To find a crystal among 11 crystals with the Heusler structure whose Fermi velocity equals 3.731 ×10⁵ m/s within 0.300 ×10⁵ m/s, we calculated the Fermi velocity candidate by candidate using PBEsol in GPAW. Values of the volume per atom for all candidates are available from earlier calculations and are listed below.

```json
[
  {"candidate": "MnCo2Sn", "volume per atom (Å³)": 12.873},
  {"candidate": "Ni2CuW", "volume per atom (Å³)": 11.923},
  {"candidate": "LiAl2Pd", "volume per atom (Å³)": 13.919},
  {"candidate": "NiCu2Pb", "volume per atom (Å³)": 14.247},
  {"candidate": "Ni2CuMo", "volume per atom (Å³)": 11.888},
  {"candidate": "ScPd2Sn", "volume per atom (Å³)": 17.103},
  {"candidate": "NbWMo2", "volume per atom (Å³)": 15.846},
  {"candidate": "FeCo2Si", "volume per atom (Å³)": 10.776},
  {"candidate": "Al2CoRh", "volume per atom (Å³)": 12.371},
  {"candidate": "Ni2AuGe", "volume per atom (Å³)": 13.064},
  {"candidate": "MgZn2Hg", "volume per atom (Å³)": 17.514}
]
```

For crystals with the Heusler structure, a larger volume per atom has mostly been found alongside a higher Fermi velocity in earlier results, which informed the order in which candidates were examined.

The initial calculation, for MgZn2Hg, gives 13.185 ×10⁵ m/s. As the value lies above the target, the search continued with Ni2CuMo, which has a smaller volume per atom of 11.888 Å³ and gives 2.019 ×10⁵ m/s. A straight line through the last two results puts the target at a volume per atom of about 12.751 Å³. Of those left, MnCo2Sn comes nearest (12.873 Å³), and it gives 5.254 ×10⁵ m/s. A straight line through the last two results puts the target at a volume per atom of about 12.409 Å³. Of the candidates left, Al2CoRh comes nearest, with 12.371 Å³. It gives 3.749 ×10⁵ m/s. With agreement within the tolerance, this crystal is the one sought, found after four runs.